To find the pressure that brings the density of LaTiNO2 (Pmma) to 6.71 g/cm³ within 0.02 g/cm³, runs with r2SCAN in VASP are made at several settings. Runs could be performed at 0, 5, 10 and 15 GPa and at no other settings.

The first run, at 0 GPa, gives 6.28 g/cm³. Here the value was too low, and pressure raises the density. The next setting chosen on that basis was 10 GPa, giving 6.58 g/cm³. A straight line through the last two runs reaches the target at about 14.3 GPa. The nearest available setting is 15 GPa, which gives 6.71 g/cm³. That result is within the tolerance, and no further runs were needed.